At what biaxial strain in the (0001) plane does the density of HfSiGe2O8 (P3) come to 3.26 g/cm³, within 0.01 g/cm³? To find out, we ran PBE calculations in VASP 6.6.1 at several settings. Only the settings -1.2, 0, +1.2 and +2.4 % are available for runs, so the search is limited to these.

At 0 %, the first calculation yields 3.33 g/cm³.

Our current value is too high. Physics points the way here: stretching a crystal usually lowers its density. Following that, we moved to +1.2 % and obtained 3.27 g/cm³.

The result is within the tolerance, which completes the search after two runs.